Search over biaxial strain in the (11-20) plane for a chosen in-plane stress of Ru4SiGe3 (R3)

Search over biaxial strain in the (11-20) plane for Ru4SiGe3 (R3): the in-plane stress should come to -7.15 GPa within 0.70 GPa. Calculations: PBE, GPAW. Runs are limited to -2, -1, +1 and +2 %.

Starting at -1 %, the result is -3.65 GPa. Current value: too high. It is known that more stretching needs more tensile stress. This points to -2 % as the next setting, and it gives -7.62 GPa.

This is within the tolerance, so the search ends. Interpolated, the setting for exactly -7.15 GPa is about -1.88 %.